Search over shear strain between [001] and [100] for a specified mean nearest-neighbour distance of AlInAs2 (P-4m2)

This memo sets out a search for the shear strain between [001] and [100] giving AlInAs2 (P-4m2) a mean nearest-neighbour distance of 2.4984 Å within 0.0007 Å, using PBEsol calculations in VASP. Only the settings 0, +1.5, +3 and +4.5 % are available for calculation.

The first run, at 0 %, gives 2.5122 Å. Because the first setting was at the edge of the range and its value was too high, the remaining settings all lie in one direction. +3 % follows and returns 2.5028 Å. On a linear estimate the target lies at roughly +4.4 %, so the next run was at +4.5 %. It gives 2.4983 Å. This meets the target of 2.4984 Å within tolerance. The search is complete after three runs.